## Search over the biaxial strain in the (100) plane for a target band gap of ScAlGa2O6 (Cm)

Calculations with PBE in CP2K 2026.2 were used to establish the biaxial strain in the (100) plane at which ScAlGa2O6 (Cm) attained a band gap of 2.771 eV, with a tolerance of 0.008 eV. The grid of settings comprised -1.5, -0.75, 0, +0.75 and +1.5 % only.

The search began at -0.75 %, where the value was 2.743 eV. The value was too low. To establish which way to proceed, a second run was carried out at 0 %, with the result 2.704 eV. According to a linear estimate based on the last two runs, the target lay at about -1.29 %. The next run was therefore made at -1.5 %, giving 2.773 eV. The value was within the tolerance, and the search was complete after three runs.

The following table summarizes every run carried out for this section, in chronological order.

| strain (%) | band gap (eV) |
|---|---|
| -0.75 | 2.743 |
| 0 | 2.704 |
| -1.5 | 2.773 |